Dependence of the minimum direct gap of GeS (single layer) on biaxial strain in its plane

For GeS (single layer), the biaxial strain in its plane is adjusted until the calculated minimum direct gap lies within 0.008 eV of 1.932 eV. All runs use PBE in GPAW. Calculations are available only at the following settings: -0.75, 0, +0.75 and +1.5 %.

A first calculation at 0 % returns 1.878 eV. Too low. With one point the direction is undetermined, so the next run is at +1.5 %: 1.988 eV.

From the last two runs a linear estimate gives about +0.74 %, so the next run is at +0.75 %, the nearest setting to it. It returns 1.932 eV. With this result the target of 1.932 eV is reached within the tolerance, and the search stops.